**Screening indium vacancies by defect formation energy**

Using PBEsol in VASP 6.6.1, we search 11 indium vacancies for one with a defect formation energy of 4.4 eV, allowing a deviation of 0.2 eV. Candidates are calculated one at a time. For each candidate we already have the outward shift of the neighbours from previous calculations:

```
candidate	crystal structure	defect	mean outward shift of neighbours (Å)
GaIn3Sb4	R3m	In vacancy (site 1 of 3), cell of 31 atoms	-0.445
In8As7P	I-42m	In vacancy (next to 3 As and 1 P), cell of 31 atoms	-0.320
AlInO3	R32	In vacancy, cell of 39 atoms	0.133
Al3GaIn2N6	Cm	In vacancy (site 2 of 2), cell of 35 atoms	0.066
In6SbAsP4	Pm	In vacancy (site 1 of 6), cell of 23 atoms	-0.167
Al3InSb4	P-43m	In vacancy, cell of 31 atoms	-0.481
ScInN2	Pmc2_1	In vacancy, cell of 31 atoms	0.195
In7Pt3	Im-3m	In vacancy (7-fold site), cell of 39 atoms	-0.090
AlGaIn6N8	P3m1	In vacancy (site 2 of 2), cell of 31 atoms	0.200
Al3InP4	P-43m	In vacancy, cell of 31 atoms	-0.184
GaIn2SbAs2	P3m1	In vacancy (site 4 of 4), cell of 35 atoms	-0.537
```

The choice of candidate is guided by earlier results for indium vacancies, in which a larger outward shift of the neighbours mostly came with a higher defect formation energy.

1. First, we calculate the In vacancy in GaIn2SbAs2. The result is 1.4 eV.
2. That is too low. Moving to a larger outward shift of the neighbours, we take the In vacancy in Al3InP4, whose outward shift of the neighbours is -0.184 Å. Its result is 4.4 eV.

That is close enough to 4.4 eV, and the search among the crystals is complete.